Matching a wanted band gap across crystals that contain antimony

Among 10 crystals that contain antimony, one with a band gap of 0.66 eV within 0.04 eV is sought. LDA calculations in GPAW 26.7.0, one candidate at a time. Below are the formation energies of all candidates, as calculated earlier.

| candidate | structure | formation energy (eV/atom) |
|---|---|---|
| Al4SbAs2P | Pm | −0.40 |
| InAlSb2 | P-4m2 | −0.12 |
| InBSbN | R3m | −0.01 |
| B4SbAsP2 | Pmm2 | −0.07 |
| GeBiSbS4 | I-4m2 | −0.31 |
| Cs2Cd2Sb2SeS5 | Cm | −0.73 |
| AlGaIn2Sb4 | P-42m | −0.11 |
| Hf4CoIr3Sb4 | P-43m | −0.89 |
| TiIrSb | half-Heusler | −0.81 |
| AlGaIn2SbAs3 | Pm | −0.22 |

For crystals that contain antimony, earlier results link a higher formation energy mostly to a smaller band gap. The choice of candidates follows this. Starting with InAlSb2: band gap 0.60 eV. Since the result falls short, the next pick has a lower formation energy: AlGaIn2SbAs3 at −0.22 eV/atom, yielding 0.00 eV. Against the rule of thumb, the result for AlGaIn2SbAs3 moved away from the target. Formation energy alone does not decide it. Search continues. Since the target is undershot, the next candidate is Cs2Cd2Sb2SeS5, whose formation energy is lower at −0.73 eV/atom, and it returns 1.09 eV. The value is above the target, so the next candidate has a higher formation energy. This is Al4SbAs2P (−0.40 eV/atom), which gives 0.64 eV. Match found after four runs: this crystal meets 0.66 eV within tolerance.